The question is which of 15 crystals of four elements has a minimum direct gap of 0.4 eV, within 0.1 eV. The minimum direct gap is calculated for one candidate at a time with LDA in SIESTA 5.4.2.

Listed below is the mean nearest-neighbour distance of every candidate, as obtained in earlier calculations.

```
candidate,structure,mean nearest-neighbour distance (Å)
AlGa3As2P2,Cm,2.3762
SrCaAsI,Pmm2,2.8708
Zn3Cd3Te5S,Cm,2.5783
Sr2HfSnO6,P4/mmm,2.1894
Pb3TeSeS,P3m1,3.0241
PtSnSe2S2,P2/m,2.4714
ZrTi2Pb3O9,Cmmm,2.0848
HfTi2SiO8,Pm,1.8774
Sc2AlInN4,P2/m,2.1639
Zn3Pb3Te5Se,P3m1,2.7599
AlB2PN2,Cm,1.5907
WMo3Se2S6,Cm,2.4113
TiSnN2Cl2,Pmm2,2.1869
LiZnPS4,I-4,2.1413
Mg4GaCuO6,P2/m,2.0174
```

In earlier results for crystals of four elements, the minimum direct gap is mostly smaller where the mean nearest-neighbour distance is larger. This is used to choose the next candidate.

A first calculation, for AlGa3As2P2, yields a minimum direct gap of 1.3 eV. This is too high, so a crystal with a larger mean nearest-neighbour distance is next: SrCaAsI, with 2.8708 Å. It gives 1.1 eV. With the result too high, Pb3TeSeS is chosen for its larger mean nearest-neighbour distance of 3.0241 Å. It yields 0.4 eV. That value lies close enough to 0.4 eV, and this crystal ends the search after three runs.